Using mBJ in VASP 6.6.1, we look through 13 crystals of two elements one by one for a minimum direct gap of 3.0 eV, within 0.1 eV. For the structures, we used geometries relaxed with HSE06. For every candidate, the mean atomic mass is known in advance and is listed below.

```json
[
  {"candidate": "ZrO2", "structure": "Pca2_1", "mean atomic mass (u)": 41.1},
  {"candidate": "CdSe", "structure": "wurtzite", "mean atomic mass (u)": 95.7},
  {"candidate": "MgSe", "structure": "zinc blende", "mean atomic mass (u)": 51.6},
  {"candidate": "BeTe", "structure": "zinc blende", "mean atomic mass (u)": 68.3},
  {"candidate": "ZrO2", "structure": "P2_1/c", "mean atomic mass (u)": 41.1},
  {"candidate": "CaF2", "structure": "fluorite", "mean atomic mass (u)": 26.0},
  {"candidate": "SnO2", "structure": "rutile", "mean atomic mass (u)": 50.2},
  {"candidate": "CdS", "structure": "wurtzite", "mean atomic mass (u)": 72.2},
  {"candidate": "WO3", "structure": "ReO3 type", "mean atomic mass (u)": 58.0},
  {"candidate": "SiC", "structure": "R3m", "mean atomic mass (u)": 20.0},
  {"candidate": "CdS", "structure": "P3m1", "mean atomic mass (u)": 72.2},
  {"candidate": "MgS", "structure": "P3m1", "mean atomic mass (u)": 28.2},
  {"candidate": "SiC", "structure": "P3m1", "mean atomic mass (u)": 20.0}
]
```

For crystals of two elements, previous results suggest that the minimum direct gap is usually smaller when the mean atomic mass is higher. This steers the search. We start with CaF2, which gives 10.2 eV. Too high, then, so we look for a higher mean atomic mass and pick CdSe (95.7 u). The result is 2.0 eV. This is below the target, so we move to a crystal with a lower mean atomic mass, namely CdS (wurtzite) (72.2 u), which gives 2.7 eV. The linear estimate from the last two results is a mean atomic mass of about 62.1 u. The closest remaining candidate is WO3, at 58.0 u, which gives 3.0 eV. That matches the target of 3.0 eV, and the search stops after four runs.